Search among 13 crystals that contain cadmium for a mean nearest-neighbour distance of 2.4796 Å, tolerance 0.0300 Å. Method: PET-OMat-S in UPET 0.3.1, one candidate per run.

The table lists the known mean atomic mass of each candidate.

| candidate | structure | mean atomic mass (u) |
|---|---|---|
| MgCd2S3 | Cmc2_1 | 57.6 |
| ZnCd3HgSe5 | Cm | 99.8 |
| CdNi2Ag2Ge | P-6m2 | 86.4 |
| Cd3Hg2Se5 | I-4m2 | 113.3 |
| Cd2TeSe | R-3m | 107.8 |
| CdAuGe8 | Cmmm | 89.0 |
| MgZnCd2Co2O6 | Cm | 44.0 |
| CaZnCd2O4 | Pm | 49.3 |
| CdGeTeS | R3m | 86.2 |
| CdSn2Pb3Te3Se3 | Amm2 | 132.6 |
| Mn2CdHgS4 | P3m1 | 68.9 |
| Cd3HgS4 | P3m1 | 83.3 |
| CdGeSbN | P3m1 | 80.2 |

The choice follows a trend seen in earlier results. For crystals that contain cadmium, those with a higher mean atomic mass mostly have a larger mean nearest-neighbour distance.

First candidate: CdGeTeS. Its mean nearest-neighbour distance is 2.7243 Å.

Above target. Next candidate: Mn2CdHgS4, whose mean atomic mass is lower at 68.9 u. Result: 2.4761 Å.

The target was 2.4796 Å. This crystal meets it, so the search stops.